# How the pressure is chosen to give MgAlInO4 (R3m) a wanted band gap

At which pressure does the band gap of MgAlInO4 (R3m) come to 2.87 eV, within 0.01 eV? This is found out here by a series of calculations with PBE, carried out in FLEUR MaX-R8.1. A different method, PBEsol, had been used to relax the crystal structures before these calculations were made. The choice of settings is limited, since a run can be set up only at 0, 2, 4 and 6 GPa.

A value of 2.71 eV is found in the first run, which is made at 0 GPa. A value that is too low was found at the first setting, which lies at the edge of the available range. All remaining candidates are on one side of it. 4 GPa is therefore chosen, and the result is 2.86 eV. The target is therefore met within the tolerance, and the search ends here after two runs.